Search over 9 crystals of space group C2 that contain oxygen for a transverse speed of sound of 2.41 km/s within 0.09 km/s. Method: MACE-MPA-0 in MACE 0.3.16, one candidate per run. Already available for all candidates is the mean atomic mass:

| candidate | mean atomic mass (u) |
|---|---|
| FeCuP2O7 | 27 |
| GeC3O8 | 20 |
| SnC3O8 | 24 |
| Tl3Cu5O4 | 83 |
| Rb2NaTi2AgO6 | 41 |
| LuYSc2Ta4O16 | 56 |
| Mg3ZnSi4O12 | 22 |
| SiC3O8 | 16 |
| Li4ZrTiO6 | 22 |

Guide: for crystals of space group C2 that contain oxygen, earlier results show a lower transverse speed of sound mostly where the mean atomic mass is higher.

Start with SnC3O8: 3.67 km/s. To come down, the search turns to a higher mean atomic mass: Rb2NaTi2AgO6 (mean atomic mass 41 u) yields 2.16 km/s. The result is too low. FeCuP2O7, with the lower mean atomic mass of 27 u, follows and gives 2.78 km/s. Result: none found. The results so far and the search rule place the wanted mean atomic mass between 27 u and 41 u, but no untried candidate lies in that range. Closest: Rb2NaTi2AgO6, with 2.16 km/s.